For Y3AlN (Pm-3m), the extinction coefficient at 589 nm is to be brought to 3.145 within 0.010 by choosing the share of Y replaced by Lu. Runs use r2SCAN in VASP 6.6.1. The choice is restricted to 0, 33.3, 66.7 and 83.3 %.

A first run is made at 0 %. It gives 3.305. Since the first run sat at the edge of the available settings and its value was too high, the remaining settings all lie on one side. Of these, 66.7 % is tried next and gives 3.179. A straight line through the last two runs reaches the target at about 85 %. The nearest available setting, 83.3 %, gives 3.118. No setting meets the tolerance. The target of 3.145 lies between the results for 66.7 % and 83.3 %, which are neighbouring settings, but neither is close enough. The nearer is 83.3 %, at 3.118. A straight line between the two results reaches 3.145 at about 76 %.

For reference, the runs above in the order they were made.

```
share replaced (%)	extinction coefficient at 589 nm
0	3.305
66.7	3.179
83.3	3.118
```